### A target ionisation energy among films with (10-10) faces

Which of 10 films with (10-10) faces has an ionisation energy of 6.375 eV, within 0.060 eV? We calculate the ionisation energy for one candidate at a time with HSEsol in VASP 6.6.1. These calculations start from structures relaxed with PBE. Previous calculations provide the band gap of each candidate. The table lists them.

```
candidate	crystal structure	film	band gap (eV)
Sc2GaN3(10-10)	P-3m1	10.9 Å	1.951
CaMgS2(10-10)	R-3m	4.5 Å	3.119
ZnTe(10-10)	wurtzite	11.3 Å	2.368
BP(10-10)	wurtzite	11.1 Å	1.262
Zn2SeS(10-10)	P6_3mc	6.8 Å	2.607
SiC(10-10)	wurtzite	8.0 Å, H-capped	3.900
Zn3Se2S(10-10)	P6_3mc	10.3 Å	2.706
YAl2N3(10-10)	P-3m1	13.4 Å	1.145
AlN(10-10)	wurtzite	8.1 Å	3.683
CuCl(10-10)	wurtzite	13.2 Å	2.633
```

The search is guided by earlier results for films with (10-10) faces: where the band gap is larger, the ionisation energy is mostly higher too. We start with CuCl(10-10) and obtain an ionisation energy of 6.687 eV. The value is too high. ZnTe(10-10), with a smaller band gap of 2.368 eV, comes next and gives 5.796 eV. A straight line through the last two results puts the target at a band gap of about 2.540 eV. Of those left, Zn2SeS(10-10) comes nearest (2.607 eV), and it gives 6.393 eV. The result matches the target of 6.375 eV, so this is the crystal sought. The search ends after three runs.